Using PBE in VASP, we searched for the pressure at which the band gap of Al4Sb2AsP (Pm) came to 0.57 eV, within 0.01 eV. Calculations could be done only for the settings 0, 1.5, 3 and 4.5 GPa, and no values between or beyond these were available.

I started at 4.5 GPa, which gave 0.51 eV.

With the first result too low at the outermost setting, only one direction was left to search. I then ran 3 GPa, and it gave 0.57 eV. As this was close enough to 0.57 eV, the search was finished.